Calculations with PBEsol in the unnamed plane-wave code are run on one candidate at a time to find which of 12 crystals of space group P4/mmm has a Debye temperature of 615.5 K, within 20.0 K. The following table lists the candidates together with their mean atomic masses, which were available beforehand.

```
candidate  mean atomic mass (u)
YScCu2                    65.24
Ca2Ti2O5                  28.43
Al3Rh2Ru                  64.64
Zr2TiNbN4                 47.41
AlCo2Ag                   63.18
TiTa2Ru3                 118.83
VWSi4                     57.85
BaSrBiCl                 117.34
TaRu                     141.01
Sr2NbAlO6                 39.11
Ta5Mo3                   149.07
HfTiPC                    67.34
```

Earlier results for crystals of space group P4/mmm show that those with a higher mean atomic mass mostly have a lower Debye temperature, and this guided the choice of candidates.

1. For BaSrBiCl, the first crystal tried, the result is 172.9 K.
2. Being below the target, this calls for a lower mean atomic mass. The next candidate is therefore Ca2Ti2O5, whose mean atomic mass of 28.43 u leads to 619.0 K.

With this the search ended, since this crystal meets the target of 615.5 K, after two runs in total.